How to pick, from crystals that contain silver, a crystal with a given band gap

This search asks which of 9 crystals that contain silver reaches a band gap of 2.7 eV, with a tolerance of 0.1 eV. The calculations use r2SCAN in Quantum ESPRESSO and treat the candidates one by one. It is important to know that the atomic positions and cell shapes came from an earlier relaxation with PBE.

The table below gives the mean atomic mass of each candidate, a value we already know before the search begins.

```
candidate,structure,mean atomic mass (u)
RbAgS,I4/mmm,75.1
TiAg,P4/nmm,77.9
LiAgF2,Pmn2_1,38.2
AgAu3S2,C2/m,127.1
CsAg3O2,P-3m1,81.4
TaNbAg2O6,R3,58.6
RbK2Cr2AgO8,P-3m1,36.0
LiAgCl2,Pmn2_1,46.4
NbVAg2O6,R3,45.6
```

To choose among the candidates, we rely on earlier results for crystals that contain silver. In those, a higher mean atomic mass has mostly been accompanied by a smaller band gap.

A first calculation for TiAg gives 0.0 eV.

The result is too low. Following our rule, we turn to LiAgF2, which has a lower mean atomic mass of 38.2 u, and obtain 1.7 eV.

Since the result is too low, the next candidate should have a lower mean atomic mass. RbK2Cr2AgO8, at 36.0 u, gives 2.6 eV.

So this is the crystal we were looking for, with a result close enough to 2.7 eV. The search took three runs.